At which biaxial strain in the (001) plane does the band gap of SiGe (zinc blende) come to 1.03 eV, within 0.01 eV? Calculations with G0W0@PBE in VASP answer this. The calculations use crystal structures relaxed beforehand with another method, PBEsol. Only the settings -2.25, -1.5, -0.75 and 0 % are available for this search.

The first run, at -1.5 %, gives 0.86 eV. This is below the target. One run does not show which way to move, so a second run follows at -0.75 %. It gives 0.94 eV.

A straight line through the two latest results meets the target near +0.09 %. The closest available setting is 0 %, which gives 1.03 eV. The value falls within the tolerance of the target, which ends the search.